The minimum direct gap of Si5Sn (P2_1/m) should reach 0.33 eV, within 0.01 eV. The biaxial strain in the (001) plane needed for this is found from r2SCAN+rVV10 calculations in VASP. Calculations are available only at the following settings: -1, 0, +1 and +2 %.

The run at 0 % comes first and gives 0.43 eV.

A second run is needed to find the direction, since the value is too high. At +1 % it gives 0.45 eV.

The change moved away from the target. A run on the other side, at -1 %, gives 0.32 eV.

This is within the tolerance, which ends the search after three runs.

Interpolation between the runs places exactly 0.33 eV at about -0.91 %.